**Screening crystals of space group R-3m by minimum optical phonon frequency**

Using PET-OMAD-S in UPET, I calculated the minimum optical phonon frequency for one candidate at a time, to find which of 9 crystals of space group R-3m reaches 221 cm⁻¹ within 7 cm⁻¹. From earlier calculations, the mean nearest-neighbour distance of every candidate is already known. The values are as follows.

| candidate | mean nearest-neighbour distance (Å) |
|---|---|
| KNaCl2 | 2.9137 |
| HfTiB2 | 2.2927 |
| Li3In2 | 2.8231 |
| Li3Ga2 | 2.6428 |
| Bi3Sb2Te5 | 3.1480 |
| CsLaSe2 | 3.1694 |
| NaTiS2 | 2.5399 |
| Li3Al2 | 2.7124 |
| ZrTiC2 | 2.2216 |

To choose the next candidate, I relied on earlier results for crystals of space group R-3m: those with a larger mean nearest-neighbour distance mostly show a lower minimum optical phonon frequency. The first calculation, for Bi3Sb2Te5, gave 37 cm⁻¹. That is too low, so I took a crystal with a smaller mean nearest-neighbour distance next: HfTiB2, with a mean nearest-neighbour distance of 2.2927 Å. It gave 219 cm⁻¹. This is the crystal I was looking for, so the search ends here.